Finding the strain along [0001] under uniaxial stress that gives Ti2SnC (P6_3/mmc) the wanted volume per atom

Here we search for the strain along [0001] under uniaxial stress at which the volume per atom of Ti2SnC (P6_3/mmc) equals 14.98 Å³ to within 0.02 Å³, using PET-OMat-S in UPET. Calculations are only available at the following settings: -2, -1, 0, +1 and +2 %.

To begin with, we calculate at +2 % and get 15.25 Å³. The value so far is too high. Since stretching a crystal usually gives it more volume, the next setting to try is +1 %, which gave 15.16 Å³. The linear estimate from the last two runs is about -1.0 %. The nearest setting we can use is -1 %, and it gives 14.98 Å³. That is inside the tolerance for a target of 14.98 Å³, so we stop after three runs.